**Targeting a given maximum zone-centre phonon frequency without LO shift within crystals of three elements**

The candidates are 16 crystals of three elements, and the target is a maximum zone-centre phonon frequency without LO shift of 627.10 cm⁻¹, within 30.00 cm⁻¹. Calculations with PBEsol in VASP treat them one at a time.

The following table collects the mean nearest-neighbour distance of each candidate from earlier calculations.

```
candidate	structure	mean nearest-neighbour distance (Å)
CaMgGe	half-Heusler	2.91
NaInCl4	R-3m	2.65
VAuO3	R-3	1.88
Sc2TeS2	Immm	2.61
CsClO3	P2_1/m	1.82
LuBO3	R-3c	1.55
Be4CdS5	R3m	2.13
Al2CoCu	P4/mmm	2.48
AgGaS2	P3m1	2.42
CsSbF6	R-3	2.06
Cs2PdBr4	P4/mmm	2.78
LiTaO3	R-3	1.96
Li8SnO6	P6_3cm	1.95
Si5SnN8	I-4	1.76
Al2PN	R-3m	2.22
BaMgGa	P4/nmm	3.07
```

For crystals of three elements, earlier results link a larger mean nearest-neighbour distance with a lower maximum zone-centre phonon frequency without LO shift in most cases, which indicates where to look next. For CsClO3, the first candidate, the result is 928.43 cm⁻¹. This is too high, so a crystal with a larger mean nearest-neighbour distance is next: Be4CdS5, with 2.13 Å. It gives 647.79 cm⁻¹. This is the crystal that matches 627.10 cm⁻¹, found after two runs.